### Locating the pressure at which BN (P6_3/mmc) reaches the wanted minimum direct gap

Task for BN (P6_3/mmc): tune the pressure until the minimum direct gap hits 3.589 eV, within 0.020 eV. All runs use rSCAN in VASP. Before these calculations, another method, rev-vdW-DF2, relaxes the crystal structures. The setup allows runs at 0, 1.5, 3 and 6 GPa and at no other settings.

At 0 GPa the calculation returns 4.095 eV.

At the extreme setting tried first, the value is too high, so only one direction is open. The next run takes 3 GPa and returns 3.805 eV.

The linear estimate from the last two runs points to 5.2 GPa. We run at 6 GPa, the closest setting we have, and get 3.603 eV.

That is within the tolerance. The search takes three runs in total.